We used VASP with r2SCAN+rVV10 to work out which strain along [001] under uniaxial stress gave GaP (zinc blende) a volume per atom of 20.16 Å³, allowing 0.02 Å³ either way. Only the settings 0, +1.5, +3 and +4.5 % are admissible for the calculations.

To begin with we ran at 0 %, and the result was 20.05 Å³. Since stretching a crystal usually gives it more volume, and our value was too low, we went to +1.5 % next. It came out at 20.16 Å³. So we had hit the target within the tolerance and stopped.